Which of 10 crystals of three elements has a density of 8.1 g/cm³, within 0.3 g/cm³? We calculate the density for one candidate at a time, with SevenNet-0 in SevenNet. The table gives the known mean atomic mass of each candidate.

```
candidate,structure,mean atomic mass (u)
Ir4Si3Ge,Pmc2_1,115.72
ZrHf6C7,R-3m,89.02
Fe6Ge2B,P-62m,54.57
Al6PN5,P3m1,21.91
Sr2RhO4,I4/mmm,48.88
Ta2CrC3,Immm,74.99
Mg3ZnSe4,Cmmm,56.77
TaCuW2,P4mm,153.04
Ca3BiN,Pm-3m,68.64
NbMnFe4,P6_3mc,61.87
```

The mean atomic mass helps us here. In earlier results for crystals of three elements, crystals with a higher mean atomic mass mostly also had a higher density.

First we calculate Al6PN5. Its density is 3.1 g/cm³. This is too low. So we pick a crystal with a higher mean atomic mass: NbMnFe4, with 61.87 u. It gives 8.3 g/cm³. The result is close enough to 8.1 g/cm³, and the search stops here.